Sn2SeS3 (P-3m1): adjusting share of Sn replaced by Hf to reach a set maximum zone-centre vibration frequency

At what share of Sn replaced by Hf does Sn2SeS3 (P-3m1) have a maximum zone-centre vibration frequency of 322.1 cm⁻¹, within 0.4 cm⁻¹? PBE+D3(BJ) runs in the unnamed code are used to find out. The available settings are 0, 25, 50, 75 and 100 %, and nothing in between can be run.

At 100 %, the first result is 326.3 cm⁻¹. Already at an end of the range, the first run gave a value that is too high. That leaves settings on one side only. Next is 50 %, which gives 322.2 cm⁻¹. This lies within the tolerance. Done in two runs.